The aim was a band gap of 2.31 eV for AlInO3 (P6_3/mmc), within 0.01 eV, by varying the pressure. Calculations used LDA in FLEUR. All structures were first relaxed with PBEsol. Only 0, 1.5, 3 and 4.5 GPa are available as settings for the runs.

The run at 3 GPa gives 2.36 eV. The value exceeds the target. A second run at 4.5 GPa gives 2.42 eV. A straight line through the last two runs points to about 1.8 GPa. The run at 1.5 GPa, the nearest setting, gives 2.31 eV. This is within the tolerance, and the search ends.